### Selecting among crystals that contain sulfur by volume per atom

Among 14 crystals that contain sulfur, one with a volume per atom of 28.78 Å³, within 0.40 Å³, is sought. Calculations use r2SCAN in GPAW 26.7.0, one candidate per run.

Mean atomic mass is already known for each candidate:

\begin{tabular}{lrr}
\hline
candidate & structure & mean atomic mass (u) \\
\hline
CsTaS3 & P6\_3mc & 82.0 \\
Cu3PS4 & I-42m & 43.7 \\
Pb3Se2S & Immm & 135.3 \\
Na4SrCS & P-6m2 & 32.0 \\
Ge2SeS & R-3m & 64.1 \\
Cd2SeS & Pmn2\_1 & 84.0 \\
ZnHg3S4 & P-43m & 99.4 \\
Ti5S4 & I4/m & 40.8 \\
Mg2TeS & P4/mmm & 52.1 \\
ZnHg2S3 & P3m1 & 93.8 \\
Pd2TeSeS2 & Pc & 80.6 \\
ZnHgS2 & Cm & 82.5 \\
In4SeC2S & I-4 & 74.3 \\
LiZr2S4 & C2/m & 45.4 \\
\hline
\end{tabular}

The choice is guided by earlier results for crystals that contain sulfur: where the mean atomic mass is higher, the volume per atom is mostly larger as well. The first candidate is ZnHg3S4, with a volume per atom of 24.40 Å³. The value is too low. Pb3Se2S, whose mean atomic mass is higher at 135.3 u, gives 28.41 Å³. That meets the target within the tolerance. This crystal is the one sought, and the search ends here.